Crystals that contain ruthenium: search for a crystal with the required Sommerfeld coefficient

The objective was a Sommerfeld coefficient of 4.88 mJ/(K²·mol of atoms), within 0.20 mJ/(K²·mol of atoms), from one of 12 crystals that contain ruthenium. Candidates were calculated one after another in w2dynamics 1.1.5 on the bands of Quantum ESPRESSO 7.5 with PBEsol+DMFT. The structures were not relaxed in these runs. They had been relaxed earlier with PBEsol. The DMFT results are for the paramagnetic state at 600 K. The table below records the quasiparticle mass enhancement of each candidate, as obtained in earlier calculations.

| candidate | structure | mass enhancement |
|---|---|---|
| LaRu2Ge2 | I4/mmm | 1.10 |
| RuW | Pmma | 1.07 |
| Ni2Pt12Ru | I4/m | 1.26 |
| AgRu | R-3m | 1.46 |
| PtRu | P4/mmm | 1.19 |
| Al2PtRu | P4/mmm | 1.06 |
| RuSbO3 | R3c | 1.26 |
| GaCoCuRu | P4mm | 1.70 |
| CoPdPtRu | Pmmm | 1.89 |
| HfTiRu3 | P4mm | 1.19 |
| CoIr2Ru | Cm | 1.48 |
| BaRuO3 | cubic perovskite | 2.11 |

Earlier results for crystals that contain ruthenium showed that those with a larger quasiparticle mass enhancement mostly had a larger Sommerfeld coefficient. This trend was used to choose the next candidate.

A first calculation for BaRuO3 returned 6.52 mJ/(K²·mol of atoms). With the result too high, the search moved to a smaller quasiparticle mass enhancement: GaCoCuRu (1.70), which gave 5.68 mJ/(K²·mol of atoms). To bring the value down, a smaller quasiparticle mass enhancement was needed. CoIr2Ru, at 1.48, was calculated and returned 5.17 mJ/(K²·mol of atoms). Too high. The next candidate, Ni2Pt12Ru, had a smaller quasiparticle mass enhancement (1.26) and gave 4.93 mJ/(K²·mol of atoms). This crystal fulfilled the target, 4.88 mJ/(K²·mol of atoms), and the search ended after four runs.